Which of these 14 crystals that contain yttrium has a minimum direct gap of 4.374 eV, within 0.100 eV? We find out by calculating one candidate after another with PBE in GPAW. Earlier calculations give the formation energy for each candidate, as follows.

```
candidate  structure  formation energy (eV/atom)
YScAl2N4        P4mm                       −1.29
LuYO3            R32                       −3.50
YOF             R-3m                       −3.89
YTaO4          P-4m2                       −3.03
LaYTa2O8          C2                       −3.22
YN          P6_3/mmc                       −1.63
Y3AlN4         P-43m                       −1.28
LaYAl2O6       P-3m1                       −3.11
Y2SiO5          Cmcm                       −3.06
KYC4            C2/m                        0.10
YAlO3           C2/m                       −3.10
KYS2            R-3m                       −1.93
YSc3In2N6         Cm                       −1.09
YPb2BiO6       Fm-3m                       −1.54
```

In earlier results for crystals that contain yttrium, formation energy and minimum direct gap mostly move in opposite directions: a higher formation energy, a smaller minimum direct gap. That tells us where to look. Y2SiO5 first. Its minimum direct gap is 3.839 eV. Since that is too low, we pick a crystal with a lower formation energy, namely LuYO3 at −3.50 eV/atom. It gives 4.313 eV. This is the crystal that was sought, with a value matching 4.374 eV.